Adjusting the mean nearest-neighbour distance of WP (WC type) by varying the biaxial strain in the (0001) plane

Which biaxial strain in the (0001) plane brings the mean nearest-neighbour distance of WP (WC type) to 2.476 Å, within 0.002 Å, was established by successive PBE calculations with CP2K. Calculations are available only at -3, -1.5, 0, +1.5 and +3 %, so the search is confined to these settings.

At -3 %, the initial run yields 2.444 Å. Because stretching a crystal usually moves its atoms apart, a result that is too low points to the side of the range where -1.5 % lies, and the run at that setting gave 2.454 Å.

From the last two runs, a linear estimate puts the target at roughly +1.8 %. The closest setting that can be used is +1.5 %, where the value is 2.476 Å. This is close enough to the target of 2.476 Å, and the search ended after three runs.